Target minimum direct gap for Li2TaNbO6 (R3): search over strain along [1-100] under uniaxial stress

Calculations with PBE in SIESTA are used to determine the strain along [1-100] under uniaxial stress at which the minimum direct gap of Li2TaNbO6 (R3) equals 3.411 eV, within 0.010 eV. Structural relaxation preceded these calculations and was carried out with PBEsol. Runs can be performed at 0, +1.5, +3 and +4.5 %, and at no other setting.

A first calculation at 0 % gives 3.478 eV.

The first run used the extreme setting at one end of the available range, and its value was already too high. Only settings on one side of it could therefore bring the value down, and the next run used +3 %, which gave 3.338 eV.

A straight line through the last two runs reaches the target at about +1.4 %. The nearest available setting is +1.5 %, which gives 3.406 eV.

The deviation from the target is within the tolerance. The search therefore ends.